# Finding the right biaxial strain in the (001) plane for a chosen volume per atom in TiC (rock salt)

The goal is a volume per atom of 10.06 Å³ for TiC (rock salt), give or take 0.02 Å³. The question is what biaxial strain in the (001) plane gets there. We use PBE calculations in CP2K 2026.2 to find out. Runs were possible at a fixed set of settings only. These were -0.75, 0, +0.75 and +1.5 %.

The search begins at 0 %, with a result of 10.19 Å³. The search tries -0.75 % next and gets 10.07 Å³. The reason for this choice is simple. The value was too high, and stretching a crystal usually gives it more volume. The value is within the tolerance. No further runs are needed.